The question is which biaxial strain in the (11-20) plane brings the density of TaNbAg2O6 (R3) to 8.063 g/cm³, within 0.009 g/cm³. Calculations with PBEsol in the unnamed code answer it. The available settings are 0, +0.8, +1.6 and +2.4 %. No others can be run.

The search starts at 0 %. The result is 8.118 g/cm³. The value so far is too high. It is known that stretching a crystal usually lowers its density. This points to +0.8 %. The run there gave 8.064 g/cm³. This matches the target within the tolerance. The search ends here.